At which thickness of a film with (100) faces does the surface energy of Zr2N (rutile) come to 2.607 J/m², within 0.007 J/m²? Calculations with PBEsol, run in VASP 6.6.1, are used to find out. The settings open to calculation are limited to 5.4, 8.1, 10.7 and 13.4 Å.

At 5.4 Å, the first calculation gives 2.479 J/m².

A value below the target from the first run, taken at an end of the range, leaves only one direction open. Next in that direction is 10.7 Å, with a result of 2.606 J/m². This lies within the tolerance, so the search ends here.